Finding a crystal with a given surface energy among films with (100) faces that contain tin

In this example we search 8 films with (100) faces that contain tin for a surface energy of 0.90 J/m², allowing 0.02 J/m², and we calculate the surface energy of one candidate at a time with PBEsol in the unnamed plane-wave code. Each candidate's mean nearest-neighbour distance is already available from earlier calculations, and the table below sets these values out.

| candidate | crystal structure | film | mean nearest-neighbour distance (Å) |
|---|---|---|---|
| Ge2SnPb2C(100) | I-4m2 | 4.2 Å | 2.4162 |
| Si2GeSnC2(100) | I-4m2 | 6.9 Å | 2.0075 |
| Sn2Pb3Te4Se(100) | I4mm | 6.7 Å | 2.8767 |
| CdSn4Se5(100) | I4/m | 18.6 Å | 2.7863 |
| Sn4Pb(100) | I-4m2 | 7.0 Å | 2.9476 |
| SnSiO4(100) | I-4 | 13.1 Å | 1.6894 |
| PtSnTe4(100) | C2/m | 21.9 Å | 2.7519 |
| AuSn2(100) | Pbca | 3.5 Å | 2.6793 |

Among films with (100) faces that contain tin, a larger mean nearest-neighbour distance has mostly gone together with a lower surface energy in earlier results. We use this trend to decide which candidate to try next.

For the first candidate, CdSn4Se5(100), the surface energy comes to 0.38 J/m².

Since the value is too low, the search turns to a smaller mean nearest-neighbour distance, choosing Ge2SnPb2C(100) (2.4162 Å). It gives 0.54 J/m².

As the last result is too low, we pick Si2GeSnC2(100), whose mean nearest-neighbour distance of 2.0075 Å is smaller, and find 1.33 J/m².

So the search comes to an end without finding the crystal. If the guiding rule holds, its mean nearest-neighbour distance ought to lie between 2.0075 Å and 2.4162 Å, and the results gathered so far agree with that, but no candidate we have not yet tried has a mean nearest-neighbour distance in this range. The closest value we obtained was 0.54 J/m², for Ge2SnPb2C(100).